## Screening crystals of space group P1 for a specified band gap

Among 10 crystals of space group P1, a band gap of 3.20 eV, within 0.10 eV, is sought. Each candidate is calculated in turn with HSE06@PBE in GPAW. Structures were relaxed beforehand with PBEsol. The mean atomic mass of each candidate is already known:

<table>
<tr><th>candidate</th><th>mean atomic mass (u)</th></tr>
<tr><td>ZnBe2Cd3O6</td><td>43</td></tr>
<tr><td>AlGa10InAs2P10</td><td>54</td></tr>
<tr><td>Li4GeSn3N4O4</td><td>36</td></tr>
<tr><td>Si22GeSn</td><td>34</td></tr>
<tr><td>BaSr3Sn4O8</td><td>63</td></tr>
<tr><td>Si2SnS3O3</td><td>35</td></tr>
<tr><td>Si2GeN4</td><td>26</td></tr>
<tr><td>Te4Se5</td><td>101</td></tr>
<tr><td>Ge6Te5S</td><td>92</td></tr>
<tr><td>Al4GaInN6</td><td>31</td></tr>
</table>

The choice is guided by earlier results for crystals of space group P1: a higher mean atomic mass usually comes with a smaller band gap.

First candidate: Ge6Te5S. Its band gap comes out as 0.79 eV.

The result lies below the target, so ZnBe2Cd3O6 is tried next, as its mean atomic mass is lower (43 u). It gives 2.21 eV.

The value falls short of the target, so the next candidate has a lower mean atomic mass. Al4GaInN6, at 31 u, gives 3.88 eV.

Drawing a straight line through the two most recent results points to a mean atomic mass of roughly 36 u. Among the candidates left, Li4GeSn3N4O4 lies closest, at 36 u, and its calculation returned 3.21 eV.

That is close enough to the target, and this crystal is the one looked for.